Target: a change in volume per atom of −6.079 % for LiF (rock salt), within 0.400 %. The setting varied is pressure, and the change in volume per atom is calculated with PET-OMat-S using UPET. Only the following settings can be checked: 2.5, 5, 7.5 and 10 GPa.

Run 1 was made at 2.5 GPa and gave −3.823 %.

Run one was made at the end of the range and returned too high a value. That leaves settings on one side only. 5 GPa comes next and gives −6.220 %.

This lies within tolerance of the target of −6.079 %, and the search ends after two runs.